Search for a wanted maximum zone-centre phonon frequency without LO shift among crystals that contain thallium

This memo describes a search among 10 crystals that contain thallium for a crystal whose maximum zone-centre phonon frequency without LO shift is 357 cm⁻¹, within 9 cm⁻¹. Each candidate is calculated in turn with PET-OMat-S in UPET. Earlier calculations give the mean nearest-neighbour distance of each candidate, as listed below.

```
candidate           mean nearest-neighbour distance (Å)
InTlBrCl (P4mm)                                    3.27
Cs2TlNiF6 (Fm-3m)                                  2.32
In2TlP3 (I-4m2)                                    2.59
TlSbS2 (R-3m)                                      2.89
Mn2GaTlCo4 (R-3m)                                  2.44
InTlCo2Cu2 (P-6m2)                                 2.55
TlIr2Pb2 (P-3m1)                                   2.89
MgTl2C2 (P-3m1)                                    2.38
ScTlAg2S4 (I-4)                                    2.51
LaMnTlMoO6 (F-43m)                                 2.14
```

The selection is guided by a trend seen in earlier results for crystals that contain thallium: a larger mean nearest-neighbour distance mostly comes with a lower maximum zone-centre phonon frequency without LO shift.

The first candidate is ScTlAg2S4, and its maximum zone-centre phonon frequency without LO shift comes out at 322 cm⁻¹.

That is too low. A candidate with a smaller mean nearest-neighbour distance is needed, so Mn2GaTlCo4 (2.44 Å) comes next and gives 255 cm⁻¹.

Contrary to the rule of thumb, Mn2GaTlCo4 moved the result further from the target. This shows that the mean nearest-neighbour distance is not all that matters. We continue. Since the value is too low, the next choice is Cs2TlNiF6, with a smaller mean nearest-neighbour distance of 2.32 Å. The result is 362 cm⁻¹.

That value is close enough to 357 cm⁻¹, so this crystal is the one sought, found after three runs.